A search was made for the strain along [010] under uniaxial stress at which the minimum direct gap of Mo4Se7S (Cm) equals 1.074 eV to within 0.004 eV, using LDA as implemented in CP2K. The atomic positions and cell shapes had been optimized beforehand with PBE+D3(BJ). Only the settings -1.6, -0.8, 0, +0.8 and +1.6 % can be examined, as the runs are restricted to these values.

At 0 %, the initial run yields 1.115 eV. The value is too high, but the direction of the required change is not yet known. A calculation at +0.8 % gives 1.141 eV. Drawing a straight line through the last two points suggests a setting of about −1.26 %. The calculation at −1.6 %, the nearest possible value, gives 1.074 eV. This is close enough to the target of 1.074 eV, and the search ended after three runs.